Which of 10 crystals that contain silicon has a minimum direct gap of 3.61 eV, within 0.10 eV? The minimum direct gap is calculated for one candidate at a time, with LDA in GPAW. Relaxation of the structures was done earlier, with PBE. The mean atomic mass of each candidate is already known:

```json
[
  {"candidate": "Si2SnC3 (P3m1)", "mean atomic mass (u)": 35.15},
  {"candidate": "SiGe3O8 (P2)", "mean atomic mass (u)": 31.16},
  {"candidate": "LuTaSi2O8 (I-4)", "mean atomic mass (u)": 45.01},
  {"candidate": "Si4GeSnO12 (C2)", "mean atomic mass (u)": 27.54},
  {"candidate": "Hf2SiSnO8 (I-4m2)", "mean atomic mass (u)": 52.65},
  {"candidate": "KAlSiO4 (P6_3)", "mean atomic mass (u)": 22.59},
  {"candidate": "SiGeO4 (I-4)", "mean atomic mass (u)": 27.45},
  {"candidate": "SiO2 (Fd-3m)", "mean atomic mass (u)": 20.03},
  {"candidate": "Mg4SiSnO8 (F-43m)", "mean atomic mass (u)": 26.57},
  {"candidate": "ZrSiGeS6 (P2)", "mean atomic mass (u)": 42.70}
]
```

Among crystals that contain silicon, earlier results link mean atomic mass and minimum direct gap. A higher mean atomic mass mostly means a smaller minimum direct gap. We pick candidates on that basis.

1. SiGeO4 is calculated first. Its minimum direct gap is 4.53 eV.
2. The value is too high. A higher mean atomic mass should help, so we try SiGe3O8 (31.16 u). It gives 1.89 eV.
3. Linear estimate for the mean atomic mass: about 28.74 u. Nearest remaining candidate: Si4GeSnO12, with 27.54 u. Result: 3.55 eV.

This crystal matches the target. The search ends.